## A scan over the biaxial strain in the (001) plane to reach a wanted in-plane stress for ZrO2 (rutile)

The question here is at which biaxial strain in the (001) plane the in-plane stress of ZrO2 (rutile) reaches -4.757 GPa, within 0.400 GPa. We answer it with rigid-ion Morse calculations in LAMMPS. Runs can be done at -1, -0.5, +0.5 and +1 %, but not at any setting in between or beyond.

A first calculation at -0.5 % yields -2.255 GPa. Physics helps here: more stretching needs more tensile stress. As the current value is too high, we move to -1 %. The result is -4.568 GPa. This lies within the tolerance, and we stop here after two runs.